# Finding a crystal with a set volume per atom among crystals that contain zirconium

There are 11 candidates, all crystals that contain zirconium. The goal is a volume per atom of 12.5 Å³, with a tolerance of 0.4 Å³. Calculations use PET-OMAD-S in UPET, one crystal at a time.

Below, each candidate appears with its known mean atomic mass.

```
candidate         mean atomic mass (u)
Zr2MoC2N (P3m1)                   52.7
ZrHfTi2N4 (R3m)                   52.7
Zr2Au (I4/mmm)                   126.5
Zr3HfO8 (P1)                      48.3
ZrHfO4 (Cmmm)                     55.6
ZrTiO4 (I-4m2)                    33.8
ZrTe (Pnma)                      109.4
ZrHfTi2O8 (Cm)                    41.1
BaSrZr2O6 (Amm2)                  50.3
ZrAg2 (I4/mmm)                   102.3
ZrSi4GeN8 (Pm)                    27.7
```

For crystals that contain zirconium, mean atomic mass and volume per atom tend to rise together. Earlier results show a higher mean atomic mass mostly paired with a larger volume per atom. This steers the choice. Candidate one is ZrTe. Result: 23.8 Å³. The value lies above the target. A candidate with a lower mean atomic mass is needed. ZrSi4GeN8, at 27.7 u, gives 11.9 Å³. A straight line through the last two results points to a mean atomic mass of roughly 31.8 u. Among those left, ZrTiO4 is nearest with 33.8 u. Its result is 12.7 Å³. This crystal fits the requirement. No further candidates are needed.